## Searching among crystals that contain tungsten for a prescribed formation energy

Which of 14 crystals that contain tungsten attains a formation energy of -0.9050 eV/atom, within a tolerance of 0.0400 eV/atom? Candidates are calculated in turn, at the PET-OMAD-S level in UPET 0.3.1.

Previous calculations provide the mean nearest-neighbour distance for all of the candidates. These values are given below.

```
candidate  structure  mean nearest-neighbour distance (Å)
HfWS4           Cmmm                               2.4014
W4SiGe7         Imm2                               2.6517
TiCuIrW         P4mm                               2.6048
TaNb2WC4         R3m                               2.1937
TaRuW2         F-43m                               2.7255
ZrTa4WC6        P3m1                               2.2149
Ti3WSi4         Pmm2                               2.6094
TaNbW12         Cmmm                               2.7275
W2Si3         I4/mmm                               2.5853
VWSi4         P4/mmm                               2.5375
HfTiWN3         P3m1                               2.1554
W3As4         I4/mmm                               2.6188
TaW6Mo          P2/m                               2.7227
TiWN          P4/nmm                               2.1622
```

Which candidate to try is decided with reference to crystals that contain tungsten, for which earlier work shows that a larger mean nearest-neighbour distance is mostly accompanied by a higher formation energy.

For Ti3WSi4, the first crystal calculated, the formation energy is -0.4750 eV/atom.

As the result exceeds the target, the next candidate should have a smaller mean nearest-neighbour distance. HfWS4, with 2.4014 Å, yields -0.9055 eV/atom.

This crystal therefore meets the requirement, and the search is complete.